Tuning the density of Mo (bcc) through the pressure

The aim is to find the pressure at which the density of Mo (bcc) reaches 10.1 g/cm³, within 0.1 g/cm³. Calculations with PBE in CP2K 2026.2 are used to answer this. Runs can be performed at 0, 5, 10 and 15 GPa, and at no settings in between.

The first run, at 10 GPa, gives 10.5 g/cm³. At this point the result is too high. It is known that pressure raises the density. This points the search toward 5 GPa, where the value is 10.3 g/cm³. According to a straight line through the previous two runs, the target lies at about 0.0 GPa. At 0 GPa, the setting closest to this, the calculation gives 10.1 g/cm³. This meets the target of 10.1 g/cm³ within the tolerance, so the search stops after three runs.

The runs discussed above are summarized below, listed in the sequence in which they were made.

\begin{tabular}{lr}
\hline
pressure (GPa) & density (g/cm³) \\
\hline
10 & 10.5 \\
5 & 10.3 \\
0 & 10.1 \\
\hline
\end{tabular}